Biaxial strain in the (001) plane as a control on the volume per atom of AlSb (zinc blende)

We want the volume per atom of AlSb (zinc blende) at 29.55 Å³, within 0.06 Å³. Calculations with LDA in VASP 6.6.1 tell us which biaxial strain in the (001) plane achieves this. We restrict the search to -1.5, 0, +1.5 and +3 %, since these are the only settings at which a run is possible.

A first calculation at +1.5 % gives 29.19 Å³. So far the result is too low. We know that stretching a crystal usually gives it more volume. This points us to +3 %, and the run there gives 29.57 Å³. With this value inside the tolerance, the search is complete after two runs. Interpolating between the runs, we would reach exactly 29.55 Å³ at about +2.92 %.